This search looks through 11 crystals that contain molybdenum for an effective electron mass of 2.4 mₑ, within 0.1 mₑ. I ran LDA calculations in SIESTA 5.4.2 for one candidate after another. Earlier calculations provide the band gap for all candidates. I list them here.

```
candidate	structure	band gap (eV)
WMoSe4	P-3m1	0.819
SrMoO4	I4_1/a	3.502
W3MoTe2Se6	P3m1	0.496
MoTeSe	P6_3mc	0.544
Mo4Te4SeS3	Pm	0.405
TaVWMoO11	R3m	1.340
AuMo2SbO8	P2	0.591
WMoTe3S	Imm2	0.379
SrMo2PbO8	I-4	2.623
MgCdWMoO8	P2	2.507
MgZnMo2O8	P2	2.288
```

Among crystals that contain molybdenum, earlier results indicate that a larger band gap usually comes with a larger effective electron mass. This tells me which candidate to try.

I began with AuMo2SbO8, whose effective electron mass I calculated as 1.2 mₑ.

Since the value falls short of the target, I took MgCdWMoO8, whose band gap is larger at 2.507 eV. The result was 2.0 mₑ.

The two latest results, joined by a straight line, point to a band gap of roughly 3.465 eV. I chose SrMoO4, whose band gap of 3.502 eV is closest, and got 2.4 mₑ.

That matches the target of 2.4 mₑ within the tolerance, so this is the crystal I was after.